We search 12 crystals of space group I-4m2 for a transverse speed of sound of 3.78 km/s, allowing 0.06 km/s. The candidates are calculated one after another with r2SCAN, using GPAW.

We begin from earlier calculations, which give the following volume per atom for the candidates.

| candidate | volume per atom (Å³) |
|---|---|
| In3As2P | 27.5 |
| In2AgAsSe2 | 28.2 |
| Al3As2P | 22.1 |
| Cd3Se2S | 27.5 |
| Ga3SbP2 | 23.1 |
| Al2AgAsSe2 | 24.2 |
| Ga2InSb2P | 27.6 |
| Hg3Se2S | 28.6 |
| Zn2HgTe2Se | 28.5 |
| AlIn2As3 | 26.4 |
| Ga2AgAsS2 | 22.2 |
| Ga2AgAsSe2 | 24.3 |

Earlier results for crystals of space group I-4m2 show that those with a larger volume per atom mostly have a lower transverse speed of sound. This guides the choice.

The search starts with In2AgAsSe2, which gives 1.76 km/s.

The result is below the target. We therefore turn to a crystal with a smaller volume per atom, namely Al3As2P (22.1 Å³), and obtain 3.78 km/s.

The search is therefore complete after two runs, and this crystal is the answer.